**Which biaxial strain in its plane gives TlI (single layer) the wanted band gap**

Using GPAW 26.7.0 with PBE, we vary the biaxial strain in its plane for TlI (single layer) until its band gap comes to 2.81 eV, within 0.01 eV. Calculations can be done at 0, +0.5, +1 and +2 % only, which sets the resolution of the answer.

We start at 0 % and obtain 2.71 eV. Run one was made at the edge of the available settings. Its value was too low, which leaves settings on one side only. Setting +1 % comes next and gives 2.76 eV. A straight line through the last two runs reaches the target at about +2.00 %. The nearest available setting is +2 %, which gives 2.80 eV. That meets the target of 2.81 eV within the tolerance. The search ends after three runs.